A search of films with (001) faces that contain silicon for a specified ionisation energy

Using PBEsol in Quantum ESPRESSO 7.5, the ionisation energy is calculated for one candidate after another, in order to find which of 14 films with (001) faces that contain silicon reaches 2.8 eV within 0.2 eV.

For each candidate, the mean nearest-neighbour distance has already been calculated. The values are as follows.

```
candidate	crystal structure	film	mean nearest-neighbour distance (Å)
Si5Se2O8(001)	–	9 Å, Se at the surface	1.681
NaScSi2O6(001)	C2/c	10.3 Å	1.703
Si2GeN4(001)	P2_1/m	13.6 Å	1.741
BaSiN2(001)	Cmce	11.3 Å	1.960
TiSiO4(001)	P2/c	6.7 Å	1.794
ZnSiO3(001)	C2/m	22.1 Å	1.767
MgSiO3(001)	C2/c	9.8 Å	1.686
SiGeN2O(001)	P2_1	4.8 Å	1.705
CaMgSi(001)	Pnma	4.1 Å	2.711
SiGeO4(001)	P2_1	21.1 Å	1.653
Si3GeO8(001)	Immm	9.1 Å	1.754
Si5S2O8(001)	–	9 Å, S at the surface	1.662
SiO2(001)	P4_32_12	9.1 Å	1.602
PdRuSi2(001)	P2_1	4.7 Å	2.411
```

The choice is guided by earlier results for films with (001) faces that contain silicon: where the mean nearest-neighbour distance is larger, the ionisation energy mostly takes a smaller value.

Starting with Si3GeO8(001), the calculated ionisation energy is 7.5 eV.

The result lies above the target. The next choice is therefore CaMgSi(001), whose mean nearest-neighbour distance of 2.711 Å is larger. Its result is 2.7 eV.

This crystal therefore satisfies the condition, and the search ends after two runs.